### In search of the right share of Br replaced by I: the formation energy of CdSnBr4 (C2/m)

At which share of Br replaced by I does the formation energy of CdSnBr4 (C2/m) come to −0.9339 eV/atom, within 0.0100 eV/atom? I tried to answer this with rev-vdW-DF2 calculations in VASP 6.6.1. I could only run the calculations at 0, 25, 50, 75 and 100 %, so the answer has to come from those settings.

My first run, at 100 %, gives −0.8355 eV/atom.
At the edge of the available range, the first setting gives a value above the target. The search is thus restricted to one side. Setting 50 % is tried next and yields −0.9285 eV/atom.
Since this is within the tolerance, there was no need for another run.